Which of 11 crystals of three elements gives a minimum direct gap of 0.648 eV? We accept results within 0.100 eV. Calculations use PBEsol in VASP 6.6.1, one candidate at a time. The crystal structures were relaxed beforehand with r2SCAN.

The mean atomic mass is already known for every candidate. It is listed below.

```
candidate,structure,mean atomic mass (u)
TaAgO3,Fd-3m,67.36
Ca4P2O,I4/mmm,34.04
LiAuTe4,P2/c,119.05
Pb7SeS6,C2/m,122.98
ZrSiC2,P6_3mc,35.83
Cd4Te3Se,Cm,113.93
BaZrO3,cubic perovskite,55.31
Li2SnF6,P-31m,27.40
CuSbSe2,Pnma,85.81
AgGaS2,I-42d,60.43
Al2PN,P-4m2,24.74
```

The choice is guided by earlier results for crystals of three elements. They show that a higher mean atomic mass mostly comes with a smaller minimum direct gap.

The search begins with Ca4P2O, which gives 1.406 eV. The result is above the target. The next candidate should have a higher mean atomic mass. We take BaZrO3, whose mean atomic mass is 55.31 u, and get 3.334 eV. The rule of thumb fails for BaZrO3. Its result moved away from the target, so the mean atomic mass is not the whole story. Since the value is too high, we look for a higher mean atomic mass. LiAuTe4 has 119.05 u. It gives 0.671 eV. The result is close enough to the target. So this crystal is the one we wanted.